This section finds, by PBEsol calculations in VASP 6.6.1, the biaxial strain in the (100) plane at which the mean nearest-neighbour distance of Al2NiCu (P4/mmm) comes within 0.001 Å of 2.501 Å. Calculations are available only at -1, -0.5, 0, +0.5 and +1 %.

The first run, at 0 %, gives 2.498 Å. It is known that stretching a crystal usually moves its atoms apart. As the value so far is too low, the search continued with +1 %. The result was 2.505 Å. A straight line through the last two runs reaches the target at about +0.43 %. The nearest available setting is +0.5 %, which gives 2.501 Å. This satisfies the tolerance for the target value 2.501 Å, and the search ends after three runs.